We wanted to find the pressure at which Rh (fcc) had a lattice parameter a of 3.790 Å, give or take 0.004 Å. For that we ran GFN1-xTB in tblite 0.8.0. Only the settings 0, 5, 10 and 15 GPa are admissible for the calculations.

We opened with a run at 0 GPa. It returned 3.846 Å. Since pressure usually shortens the lattice parameters, and our value was too high, we went to 5 GPa next. It came out at 3.815 Å. Joining the last two results with a straight line pointed to about 9.0 GPa for the target. The run at 10 GPa, the nearest available setting, gave 3.788 Å. This result was close enough to the target of 3.790 Å, and the search ended after three runs.

The runs we described are gathered here in the order in which we carried them out.

```
pressure (GPa)  a (Å)
0               3.846
5               3.815
10              3.788
```